So for Ni2SiGe (Pmn2_1), we're looking for the biaxial strain in the (001) plane where the strain normal to the plane comes out at 1.00 %, within 0.20 %. The runs are PBEsol, done in VASP. Runs are possible at -2, -1, +1 and +2 %. That's the full list.

First run: +2 %. Result: −2.27 %. The last value was too low. We know a crystal that is stretched in a plane usually gets thinner across it. That tells us the side to search. −1 % is next, and it gives 1.13 %. That is within the tolerance. We stop here. For exactly 1.00 %, interpolation between the runs gives about −0.89 %.